## Notes on biaxial strain in the (0001) plane and the target minimum direct gap of BeTe (wurtzite)

Goal for BeTe (wurtzite): find the biaxial strain in the (0001) plane that gives a minimum direct gap of 3.304 eV, to within 0.010 eV. Runs are done in GPAW 26.7.0 at the PBE level. We can set up runs at -3.6, -2.4, -1.2 and 0 % and at no other setting.

First run at -2.4 %: 3.269 eV.

Since the value is too low and the trend is unknown, a test run follows at -3.6 %: 3.305 eV.

This meets the target of 3.304 eV. Search ends.